Calculations with PBE in GPAW are used to find the thickness of a film with (11-20) faces at which the mean nearest-neighbour distance of As (R-3m) comes to 2.43 Å, to within 0.01 Å. Calculations are available only at 5.7, 9.5, 13.3 and 17.1 Å.

The search begins at 5.7 Å, where the result is 2.39 Å. A value that is too low at the very edge of the range leaves only one direction open. Accordingly, 13.3 Å is tried next, with a result of 2.46 Å. As the target falls between the values obtained at 5.7 Å and 13.3 Å, an intermediate run is made at 9.5 Å. The result is 2.43 Å. With this result inside the tolerance, the search is complete after three runs.